## Which of the crystals that contain strontium has the wanted maximum zone-centre phonon frequency without LO shift

Here we search 9 crystals that contain strontium for a maximum zone-centre phonon frequency without LO shift of 213.4 cm⁻¹, allowing 20.0 cm⁻¹. The calculations use PET-OMat-S in UPET and treat one candidate at a time. For every candidate the mean atomic mass is known in advance, as listed below.

| candidate | structure | mean atomic mass (u) |
|---|---|---|
| SrSb2O6 | P-31m | 47.46 |
| Sr2HfSnO6 | Fm-3m | 56.84 |
| SrZrPI | R3m | 84.18 |
| SrYMg4 | P6_3mc | 45.62 |
| SrCuH3 | cubic perovskite | 30.84 |
| Sr2TiSnO6 | Fm-3m | 43.78 |
| SrMnP2 | P4/nmm | 51.13 |
| SrPd2As2 | P4/mmm | 90.06 |
| SrMnBiAs | I4/mmm | 106.61 |

Earlier results for crystals that contain strontium show that those with a higher mean atomic mass mostly have a lower maximum zone-centre phonon frequency without LO shift. We use this to guide the choice of candidates.

For Sr2HfSnO6, the first crystal we calculate, the maximum zone-centre phonon frequency without LO shift is 813.4 cm⁻¹. Since the value is too high, the next candidate should have a higher mean atomic mass. We take SrMnBiAs, with 106.61 u, which gives 194.6 cm⁻¹. The result lies within the tolerance, which makes this the crystal sought. No further candidates need to be checked.